### The strain along [1-100] under uniaxial stress at which CdZnS2 (P3m1) reaches a target minimum direct gap

The question here is which strain along [1-100] under uniaxial stress sets the minimum direct gap of CdZnS2 (P3m1) to 1.450 eV, within 0.006 eV, and we answer it with PBE+D3(BJ) calculations in SIESTA. Calculations are possible at -3.6, -2.4, -1.2 and 0 % and at no intermediate or further settings.

A first calculation at 0 % gives 1.570 eV. A first result above the target at the outermost setting leaves only one direction open. The search therefore turns to −2.4 % and finds 1.488 eV.

A linear estimate from the last two runs places the target near −3.5 %. We run at −3.6 %, the closest setting available, and obtain 1.448 eV. This lies within the tolerance of the target, so the search ends.